Using r2SCAN in VASP, we searched for the pressure giving a lattice parameter c of 5.749 Å for SrSnO3 (Imma), to within 0.004 Å. The available runs covered 0, 2.5, 5, 7.5 and 10 GPa and no other settings.

We started at 0 GPa, which gave 5.774 Å.

Because pressure usually shortens the lattice parameters, and the value so far was too high, we moved to 5 GPa. It gave 5.729 Å.

A straight line through the last two runs reached the target at about 2.8 GPa. The nearest available setting was 2.5 GPa, which gave 5.751 Å.

That met the target. The final setting was 2.5 GPa, giving 5.751 Å, after three runs.

The following table records each run in the sequence in which it was performed.

```
pressure (GPa),c (Å)
0,5.774
5,5.729
2.5,5.751
```